The aim is to identify, among 12 films with (111) faces, one with a surface energy of 0.7 J/m² (within 0.1 J/m²), calculating candidates one after another with PET-OMat-S in UPET 0.3.1. Each candidate's mean nearest-neighbour distance has been obtained in earlier calculations. The values are summarised in the following table.

```
candidate,crystal structure,film,mean nearest-neighbour distance (Å)
ScAl3(111),Cu3Au type,7.1 Å,2.867
PdSb2(111),Pa-3,7.5 Å,2.734
LaB6(111),Pm-3m,9.5 Å,1.832
LiAl3(111),Cu3Au type,14.0 Å,2.806
YPb3(111),Cu3Au type,8.5 Å,3.280
TiAl3(111),Cu3Au type,6.8 Å,2.755
FeNi3(111),Cu3Au type,8.2 Å,2.455
SrF2(111),fluorite,6.8 Å,2.504
Mg2Sn(111),antifluorite,11.7 Å,2.894
Ni(111),fcc,4.0 Å,2.424
Al2Pt(111),antifluorite,13.6 Å,2.545
InNi3(111),Cu3Au type,8.6 Å,2.546
```

For films with (111) faces, earlier results indicate that the surface energy is mostly lower where the mean nearest-neighbour distance is larger. This relation was used to choose candidates.

The search opens with Al2Pt(111), whose surface energy comes out at 1.1 J/m². The value lies above the target. The search therefore moves to TiAl3(111), whose mean nearest-neighbour distance of 2.755 Å is larger, and obtains 1.1 J/m². As the value is above the target, Mg2Sn(111) is chosen next for its larger mean nearest-neighbour distance of 2.894 Å, and it gives 0.4 J/m². The linear estimate based on the last two results is a mean nearest-neighbour distance of about 2.834 Å. Of the candidates not yet calculated, LiAl3(111) (2.806 Å) lies nearest and yields 0.7 J/m². This crystal is therefore the one sought, and the search ends here.